The target is an electron affinity of 2.584 eV for LiAlH4 (P-43m), within 0.040 eV, and the setting to be found is the thickness of a film with (110) faces. All runs use PBEsol in VASP. Only the settings 5.7, 8.5, 11.3 and 14.2 Å can be used for the calculations.

The search begins at 14.2 Å. The result is 3.475 eV. The starting setting sat at the edge of what is available, and the value it produced is too high. That leaves only settings on one side. Running 11.3 Å next gives 3.428 eV. The result moved toward the target but did not reach it. Continuing in the same direction, the run at 8.5 Å gives 3.076 eV. The value approached the target without reaching it, so the next run moves on to 5.7 Å. It gives 2.583 eV. This meets the tolerance, and no further runs are needed.